Using PBEsol in GPAW 26.7.0, we search for the pressure that gives AlBiAsP (Pmm2) a lattice parameter b of 4.22 Å, within a tolerance of 0.01 Å. In this set of calculations, runs are possible at 0, 0.5, 1 and 2 GPa and nowhere in between.

Our first calculation is at 0 GPa, and it gives 4.27 Å.

So far the result is too high. We know that pressure usually shortens the lattice parameters. That points us to 1 GPa, and this run gives 4.24 Å.

A straight line through the last two runs reaches the target at about 1.67 GPa. The nearest available setting is 2 GPa, and it gives 4.22 Å.

This lands close enough to 4.22 Å, and we stop.